The question is at which biaxial strain in the (100) plane the volume per atom of Si2GeO6 (C2) reaches 13.378 Å³, within 0.020 Å³. Calculations with PBE in GPAW 26.7.0 answer it. No settings other than -2.25, -1.5, -0.75 and 0 % were accessible to the calculations.

The initial run at 0 % yields 13.655 Å³.

It is known that stretching a crystal usually gives it more volume. As the current value is too high, the next run uses -1.5 % and gives 13.373 Å³. This lies within the tolerance, and the search ends after two runs.